The aim is to find, among 13 crystals that contain lanthanum, one with a transverse speed of sound of 1.6 km/s to within 0.1 km/s. Each candidate is calculated in turn with optB88-vdW in CP2K 2026.2.

Earlier calculations already provide the mean nearest-neighbour distance for every candidate, listed here.

```json
[
  {"candidate": "La2AlSi", "structure": "Amm2", "mean nearest-neighbour distance (Å)": 2.90},
  {"candidate": "CsLaTe2", "structure": "R-3m", "mean nearest-neighbour distance (Å)": 3.41},
  {"candidate": "LaH2", "structure": "fluorite", "mean nearest-neighbour distance (Å)": 2.45},
  {"candidate": "La2CdS4", "structure": "spinel", "mean nearest-neighbour distance (Å)": 2.72},
  {"candidate": "LaTlSe2", "structure": "R-3m", "mean nearest-neighbour distance (Å)": 3.12},
  {"candidate": "LaAg", "structure": "CsCl type", "mean nearest-neighbour distance (Å)": 3.33},
  {"candidate": "LaS", "structure": "rock salt", "mean nearest-neighbour distance (Å)": 2.95},
  {"candidate": "KLaTe2", "structure": "R-3m", "mean nearest-neighbour distance (Å)": 3.33},
  {"candidate": "LaTlS2", "structure": "R-3m", "mean nearest-neighbour distance (Å)": 3.01},
  {"candidate": "LaB6", "structure": "Pm-3m", "mean nearest-neighbour distance (Å)": 1.86},
  {"candidate": "LaTlTe2", "structure": "R-3m", "mean nearest-neighbour distance (Å)": 3.32},
  {"candidate": "LaSc3As4", "structure": "Pm-3m", "mean nearest-neighbour distance (Å)": 2.86},
  {"candidate": "La4PTe3", "structure": "Pm-3m", "mean nearest-neighbour distance (Å)": 3.21}
]
```

Candidates are chosen using a trend seen in earlier results for crystals that contain lanthanum. Those with a larger mean nearest-neighbour distance mostly show a lower transverse speed of sound.

1. First, LaAg: the result is 1.4 km/s.
2. This is too low, so the next candidate has a smaller mean nearest-neighbour distance: La4PTe3, with 3.21 Å. It gives 2.1 km/s.
3. The straight line through the last two results reaches the target at a mean nearest-neighbour distance of about 3.30 Å. Next is LaTlTe2, whose mean nearest-neighbour distance of 3.32 Å is nearest, and the result is 1.6 km/s.

The result is close enough to 1.6 km/s, and this crystal completes the search.